Locating a crystal with a set electron affinity among films with (110) faces

This report covers a search among 8 films with (110) faces for an electron affinity of 2.4 eV within 0.1 eV. Each candidate is calculated separately with vdW-DF-C09 in SIESTA 5.4.2. Relaxation of the structures had been done separately with PBEsol.

Earlier calculations give the following values of band gap for the candidates.

```
candidate	crystal structure	film	band gap (eV)
Rb3I2Br(110)	P4/mmm	9.1 Å	3.467
Ga2PN(110)	–	8 Å, N at the surface	0.149
ScAuSn(110)	half-Heusler	4.5 Å	0.408
ZrHfO4(110)	I4_1/a	5.4 Å	2.843
RbInS2(110)	I-42d	5.2 Å	2.849
Sc3In2N5(110)	I4/mmm	4.5 Å	0.611
GaP(110)	–	8 Å, P at the surface	1.147
Ga2AsP(110)	–	8 Å, As at the surface	0.978
```

For films with (110) faces, earlier results link a larger band gap to a mostly smaller electron affinity. The next candidate is chosen on that basis.

Run 1: ScAuSn(110), 3.6 eV. This is too high, so a crystal with a larger band gap is next: Ga2AsP(110), with 0.978 eV. It gives 4.0 eV. Ga2AsP(110) deviates from the expected trend: its value moved away from the target. Band gap alone does not determine the outcome. Continuing. Since the result is above target, RbInS2(110) is chosen for its larger band gap of 2.849 eV. It gives 1.8 eV. Too low. Moving to a smaller band gap, ZrHfO4(110) (2.843 eV) is calculated and yields 2.4 eV. This crystal meets the target, and no further candidates need to be checked.